**Which biaxial strain in the (0001) plane gives GaInN2 (R-3m) the phonon-limited electron mobility at 300 K normal to the strained plane we want?**

For GaInN2 (R-3m), the aim is a phonon-limited electron mobility at 300 K normal to the strained plane of 737.83 cm²/(V s), within 10.00 cm²/(V s). The question is what biaxial strain in the (0001) plane gets there, and PBEsol calculations in Quantum ESPRESSO 7.5 answer it. Mobilities combine HSE06 bands (VASP) with GGA electron–phonon couplings (Quantum ESPRESSO). Runs are possible at -3, -2, -1 and 0 %, and at no other settings.

A first calculation is made at 0 %. It returns 580.59 cm²/(V s). A shortfall at the very edge of the range tells us where not to look. The search therefore continues on the one remaining side with -1 %, which returns 659.24 cm²/(V s). By a linear estimate from the last two runs, the target lies near -2.0 %. The run at -2 %, the nearest setting available, gives 733.59 cm²/(V s). That is within the tolerance, so the search ends after three runs.